# Crystals that contain vanadium screened by Young's modulus

Among 10 crystals that contain vanadium, one is sought whose Young's modulus lies within 10.0 GPa of 232.1 GPa. Each candidate is calculated in turn with HSE06 in the unnamed plane-wave code. Earlier calculations give the following values of formation energy for the candidates.

| candidate | structure | formation energy (eV/atom) |
|---|---|---|
| VMo3N4 | P-3m1 | -0.583 |
| V2FeW | Heusler | 0.219 |
| VMoSi4 | C2/m | -0.498 |
| VCrNi8 | P4/m | 0.209 |
| Zr3VC4 | Cmmm | -0.785 |
| VNi2 | Immm | -0.135 |
| NbVMo2 | P4/mmm | -0.092 |
| Hf3VCo4 | Im-3m | -0.489 |
| VRuGe | P-6m2 | -0.313 |
| V2Co | I4/mcm | 0.129 |

For crystals that contain vanadium, previous results show that the Young's modulus is mostly lower where the formation energy is higher. The next candidate is chosen with this in mind. Candidate 1: VMoSi4. Result: 390.9 GPa. The result exceeds the target. The next candidate therefore has a higher formation energy: VNi2 (-0.135 eV/atom), which gives 240.3 GPa. This is the crystal that was sought, and the search ends.